## Effective electron mass among crystals that contain boron

We look among 15 crystals that contain boron for one with an effective electron mass of 0.61 mₑ, within 0.04 mₑ. Each candidate is calculated separately with PBE in VASP.

From earlier calculations we have the following values of band gap for the candidates.

```
candidate          band gap (eV)
Ga2B3PN4 (Imm2)            0.991
GaBAs2 (P-4m2)             0.427
In3BP4 (P-43m)             0.474
AlBO3 (R-3c)               5.822
AgBO2 (I-42d)              1.231
AlGaInB3P3N3 (P3)          0.500
Al2GaB2N5 (R3m)            2.883
PbBPF10 (P-62m)            5.898
KBe2BH2O3 (R32)            4.810
BaSrLi2B6S12 (P1)          2.816
Sc3BN4 (Cmc2_1)            0.798
InB3O6 (C2)                3.233
GaInBN3 (Cm)               1.241
CaBPF10 (P-62m)            7.209
ZrCdB2O6 (R-3)             3.771
```

Previous results for crystals that contain boron indicate that the effective electron mass is mostly larger when the band gap is larger. That helps us choose among the candidates. Our first candidate, GaInBN3, gives 0.22 mₑ. The result is below target, so InB3O6, with a larger band gap of 3.233 eV, is next. It gives 0.60 mₑ. This crystal matches the target of 0.61 mₑ, and the search ends after two runs.